### Screening of crystals of four elements for a chosen formation energy

Here the question is which of 13 crystals of four elements reaches a formation energy of -2.81 eV/atom within 0.10 eV/atom, answered by calculating one candidate at a time with r2SCAN in VASP.

The mean nearest-neighbour distance of each candidate, known from earlier calculations, is listed in the following table.

```
candidate,structure,mean nearest-neighbour distance (Å)
NiPtRu2Si4,Pm,2.38
Fe4Co2SiGe,P-4m2,2.43
HfSiGeO6,P2,1.69
Al2Ga2SbP3,Pm,2.40
HfMoAs2O2,C2/m,2.15
SrLaTi2O6,I-42m,2.10
TaNb2WO8,Cmm2,2.00
Mg3CdTe2S2,Cmm2,2.57
Mg2SiGeO6,Cc,1.74
MgGeSbAs,P1,2.54
Al2Ga3In5Sb10,Pm,2.72
Pd2Pt4Si2Ge,Immm,2.47
Ga5InSb4As2,P3m1,2.57
```

The choice of candidates was guided by earlier results for crystals of four elements, in which those with a larger mean nearest-neighbour distance mostly show a higher formation energy.

First in line is HfMoAs2O2, yielding -1.53 eV/atom. The value lies above the target. The search therefore moves to Mg2SiGeO6, whose mean nearest-neighbour distance of 1.74 Å is smaller, and obtains -2.73 eV/atom. The search thus ends with this crystal, which meets the target within the tolerance.